Using UPET with PET-OMat-S, the workflow calculates the density of 14 crystals that contain niobium one by one until it finds a value of 5.803 g/cm³, within 0.300 g/cm³. Already known for every candidate, the mean atomic mass is given in the following table.

| candidate | mean atomic mass (u) |
|---|---|
| Ta3Nb2C5 (C2/m) | 78.9 |
| TiNb2VSe8 (C2/m) | 76.4 |
| NbFePb2O6 (Pmm2) | 65.9 |
| NbN (rock salt) | 53.5 |
| LuNbMo4 (F-43m) | 108.6 |
| Ta3NbC4 (C2/m) | 85.5 |
| TaNb2P3 (Imm2) | 76.6 |
| K2NbSbO6 (Pmm2) | 38.9 |
| ZrTa2Nb2WN6 (P-6) | 75.6 |
| NbGaO4 (C2/m) | 37.8 |
| TiNbPb2O6 (P4/mmm) | 65.1 |
| NbBrN (Cmmm) | 62.3 |
| TiNbS4 (I4_1/a) | 44.8 |
| K3TaNb2O9 (P4/mmm) | 41.9 |

Earlier results for crystals that contain niobium indicate that a higher mean atomic mass mostly goes with a higher density, and the workflow uses this to choose among the candidates.

For Ta3Nb2C5, the first crystal calculated, the density is 11.575 g/cm³.

With the last result too high, NbGaO4 is chosen next for its lower mean atomic mass of 37.8 u. Its calculation gives 4.810 g/cm³.

From the last two points, a linear estimate suggests a mean atomic mass of roughly 43.8 u. The candidate nearest to this is TiNbS4, with 44.8 u, and its result is 3.902 g/cm³.

Against the rule of thumb, the result for TiNbS4 lies further from the target than before, so the mean atomic mass does not account for everything. The search proceeds. With the last result too low, NbBrN is chosen next for its higher mean atomic mass of 62.3 u. Its calculation gives 5.810 g/cm³.

With this value the crystal meets the requirement, and no further candidates need to be calculated.